# Finding the pressure that gives Sr2TiO4 (I4/mmm) a set volume per atom

The question is which pressure brings the volume per atom of Sr2TiO4 (I4/mmm) to 12.168 Å³, within 0.060 Å³. Each run uses PET-OMAD-S in UPET. Only the settings 0, 5, 10 and 15 GPa are available for runs.

A first calculation at 0 GPa yields 13.365 Å³. So far the result is too high, and pressure lowers the volume per atom. The search therefore moves to 5 GPa: 12.909 Å³.

A linear estimate from the last two runs puts the target near 13.1 GPa. The closest setting, 15 GPa, yields 12.201 Å³. This is within tolerance of the target, 12.168 Å³, and the search ends after three runs.

The runs above, in sequence:

| pressure (GPa) | volume per atom (Å³) |
|---|---|
| 0 | 13.365 |
| 5 | 12.909 |
| 15 | 12.201 |